## Searching crystals that contain gallium for a chosen band gap

Here the goal is a band gap of 2.98 eV, to within 0.10 eV, and the candidates are 13 crystals that contain gallium. Using rSCAN in GPAW 26.7.0, we calculate them one at a time. The mean nearest-neighbour distance of every candidate is known from previous calculations. Here they are:

```
candidate                  mean nearest-neighbour distance (Å)
GaBP2 (P-4m2)                                           2.1183
Ga3Sb2As (I-4m2)                                        2.5723
ScAl2GaO6 (Cm)                                          1.8163
AlGaCu2O4 (P-3m1)                                       1.8854
GaAlN2 (P-6m2)                                          1.9265
YGaO3 (P6_3/mmc)                                        2.0026
LuGaO3 (cubic perovskite)                               2.0592
Ga4As3P (Amm2)                                          2.4184
ScAl2GaN4 (P3m1)                                        1.9242
AlGaSe2 (I4/mcm)                                        2.5742
GaIn2Sb2As (P3m1)                                       2.6592
Ga4TeSeS2 (Pm)                                          2.3878
AlGa2BN4 (Pm)                                           1.7486
```

For crystals that contain gallium, earlier results show that mean nearest-neighbour distance and band gap tend to move in opposite directions: a larger mean nearest-neighbour distance mostly means a smaller band gap. We use this to pick the next candidate. ScAl2GaN4 goes first, and its band gap comes out at 3.42 eV. The result is above the target, so we turn to a crystal with a larger mean nearest-neighbour distance, namely YGaO3 (2.0026 Å), which gives 3.07 eV. That settles it: this crystal is the one we were after.